Which of 11 crystals that contain germanium has a density of 10.17 g/cm³, within 0.30 g/cm³? The density is calculated with SevenNet-l3i5 in SevenNet 0.13.0, one candidate at a time.

The table lists the known mean atomic mass of every candidate.

```
candidate   structure  mean atomic mass (u)
HfGeTe4        Cmc2_1                   127
PdIrGe          P-62m                   124
Zn3Si2GeP6       P31m                    43
CuAgGeS3           Cm                    57
SrGeH2O4        I-42d                    28
Mg2SiGeO6          Cc                    25
SiGe3O8          Pmm2                    31
W2Si3Ge          Amm2                    87
WGe2           I4/mmm                   110
Si5Ge            P3m1                    36
Pd3PtGe4           Pm                   101
```

For crystals that contain germanium, earlier results link the mean atomic mass to the density: where the mean atomic mass is higher, the density is mostly higher. The choice of candidates follows this.

For CuAgGeS3, the first candidate, the density comes out as 4.54 g/cm³.

With the value too low, the next candidate is PdIrGe, with a higher mean atomic mass (124 u). It yields 13.32 g/cm³.

Linear estimation places the target at a mean atomic mass near 100 u. Among the candidates left, Pd3PtGe4 lies nearest, at 101 u, and its result is 9.95 g/cm³.

The crystal matches the target of 10.17 g/cm³. The search ends after three runs.